The question for FeNi6Pt (Fm-3m) is which biaxial strain in the (111) plane puts its density at 10.987 g/cm³, allowing 0.030 g/cm³ either way. We find out with PBE calculations in VASP. Only the settings -2, -1, 0, +1 and +2 % were available for the calculations.

We start at 0 %, which gives 10.699 g/cm³. The value so far is too low. Since stretching a crystal usually lowers its density, the next setting should lie on the side that corrects this, so we try -2 %, which gives 11.000 g/cm³.

The result is within the tolerance, so the search is complete after two runs in total. From interpolation between the runs, exactly 10.987 g/cm³ corresponds to roughly -1.91 %.